We want the biaxial strain in the (001) plane at which Nb3Sn (Pm-3n) has a volume per atom of 18.77 Å³, with a tolerance of 0.01 Å³. Each run is an r2SCAN calculation in VASP 6.6.1. Runs can be done at 0, +0.5, +1 and +1.5 %, and at no other setting.

At 0 %, the first run gives 18.64 Å³. The next run uses +1 % and gives 18.77 Å³. This choice follows from two facts: the value so far is too low, and stretching a crystal usually gives it more volume. This is within the tolerance, so the search ends.